## Screening of films with (001) faces with respect to ionisation energy

Among 12 films with (001) faces, the one with an ionisation energy of 4.53 eV, within 0.10 eV, was sought. The ionisation energy was calculated for one candidate at a time at the r2SCAN level with VASP.

The following table lists the candidates together with their mean nearest-neighbour distance, taken from earlier calculations.

```
candidate,crystal structure,film,mean nearest-neighbour distance (Å)
MgZnO2(001),–,"8 Å, Zn at the surface",2.0977
ScNbO4(001),P2/c,10.1 Å,1.9214
YNbO4(001),P2/c,10.5 Å,1.9441
MgHf2O5(001),Cmcm,10.4 Å,1.9537
MgO(001),–,"8 Å, Mg at the surface",2.0889
AgPbAsS3(001),P2_1/c,7.2 Å,2.4055
InCl(001),Cmcm,13.4 Å,2.8067
InI(001),Cmcm,11.7 Å,3.1902
PbS(001),rock salt,9.0 Å,2.8746
NaBF4(001),Cmcm,10.4 Å,1.5479
InAs(001),Pa-3,3.7 Å,2.5942
SnO2(001),Fd-3m,8.9 Å,2.0706
```

For films with (001) faces, earlier results indicate that the ionisation energy is mostly lower when the mean nearest-neighbour distance is larger. This relation was applied in selecting the candidates.

1. The calculation for AgPbAsS3(001), chosen as the first candidate, yielded 5.30 eV.
2. The value being above the target, the next candidate was InAs(001), which has a larger mean nearest-neighbour distance (2.5942 Å). It gave 5.54 eV.
3. With InAs(001), the result departed from the target despite the rule of thumb, so the mean nearest-neighbour distance is evidently not decisive on its own. The search was then continued. As the value was too high, PbS(001) was taken next because of its larger mean nearest-neighbour distance of 2.8746 Å. A value of 4.59 eV was obtained.

Agreement within the tolerance was thereby obtained, and the search among the crystals was ended after three runs.